For 11 crystals that contain vanadium, the elastic constant C11 is computed one by one with MACE-MPA-0 using MACE, until a value of 392.4 GPa within 10.0 GPa is found.

Values of the formation energy are available for all candidates from earlier calculations. They are set out in the following table.

| candidate | formation energy (eV/atom) |
|---|---|
| CaMgV2P4 (P4/mmm) | −0.34 |
| Ta3VC2 (P6_3/mmc) | −0.43 |
| V7Pt (Im-3m) | −0.20 |
| VRh3 (Cu3Au type) | −0.38 |
| VCr2WN4 (P3m1) | −0.56 |
| ZrNb2VN4 (P3m1) | −1.19 |
| ZrVN2 (R-3m) | −1.30 |
| TiVMo2N4 (P3m1) | −0.83 |
| VCoCu (I4mm) | −0.01 |
| HfVCrN3 (I4mm) | −1.12 |
| V3Fe3Sn2 (P-6m2) | 0.04 |

Earlier results for crystals that contain vanadium show that a higher formation energy mostly goes with a lower elastic constant C11. This is used to guide the choice of candidates. The first crystal calculated is TiVMo2N4, with an elastic constant C11 of 582.5 GPa. Too high a value calls for a higher formation energy, and V7Pt, with −0.20 eV/atom, is calculated next, yielding 294.8 GPa. A straight line through the last two results puts the target at a formation energy of about −0.41 eV/atom. Of the remaining candidates, Ta3VC2 comes nearest (−0.43 eV/atom) and gives 398.9 GPa. This crystal is accordingly taken as the one that was looked for, and no further crystals are examined.